The question was which of 11 crystals that contain indium has a mean nearest-neighbour distance of 2.75 Å, within 0.03 Å. The mean nearest-neighbour distance had to be calculated with PBE+D3(BJ) in VASP for one candidate at a time.

The table below lists the mean atomic mass of each candidate, which was known beforehand:

```
candidate	mean atomic mass (u)
In2SeS (P3m1)	85.17
InB6Sb7 (Fmm2)	73.71
LiInBiSb7Te14 (Pm)	123.73
GaInSeS (P3m1)	73.89
In4Se3S (C2/m)	91.03
InBiTeSe2 (R3m)	121.87
In2SeS (P-1)	85.17
InAuI4 (P-3m1)	136.56
In2CuBi2 (I4mm)	142.23
VInTe2Se2 (P-6m2)	96.48
InBPN (P-6m2)	42.65
```

Earlier results for crystals that contain indium show that those with a higher mean atomic mass mostly have a larger mean nearest-neighbour distance. I used this to guide the choice of candidates.

1. The search began with In2CuBi2, which gave 3.05 Å.
2. The result being too high, the next candidate was LiInBiSb7Te14, which has a lower mean atomic mass (123.73 u). It gave 2.98 Å.
3. A straight line through the last two results puts the target at a mean atomic mass of about 62.94 u. Of the candidates left, InB6Sb7 comes nearest, at 73.71 u, and it gave 2.18 Å.
4. Since this falls short of the target, I turned to a crystal with a higher mean atomic mass, namely InBiTeSe2 (121.87 u), and obtained 2.85 Å.
5. To bring the value down, the next crystal needed a lower mean atomic mass. I took VInTe2Se2, with 96.48 u, and the result was 2.74 Å.

This crystal is therefore the one sought, found after five runs.